The task: find the thickness of a film with (001) faces at which RbF (rock salt) has a band gap of 5.15 eV, to within 0.01 eV. Each run is an LDA calculation in Quantum ESPRESSO 7.5. Only the settings 5.5, 8.2, 10.9 and 13.7 Å are available for runs.

The search begins at 8.2 Å, which gives 5.10 eV.

We are too low, and a single run says nothing about the direction. So we also run at 10.9 Å, which gives 5.12 eV.

Right direction, but not far enough. The next run, at 13.7 Å, gives 5.15 eV.

That is close enough to the target of 5.15 eV, and we are done after three runs.